# Finding the biaxial strain in the (0001) plane that gives BN (P6_3/mmc) a chosen minimum direct gap

Using LDA in PySCF, we look for the biaxial strain in the (0001) plane that brings the minimum direct gap of BN (P6_3/mmc) to 3.297 eV, within 0.020 eV. For the structure relaxation, r2SCAN+rVV10 was used, which is not the method behind the values shown here. Calculations are available at -1.5, 0, +1.5 and +3 % and at no other settings.

The search begins with a run at +3 %, which gives 3.180 eV. The first run was made at an extreme setting, and the result was below the target. This leaves settings on one side only. We therefore try +1.5 % next and obtain 3.289 eV. This is within the tolerance, so the search ends after two runs.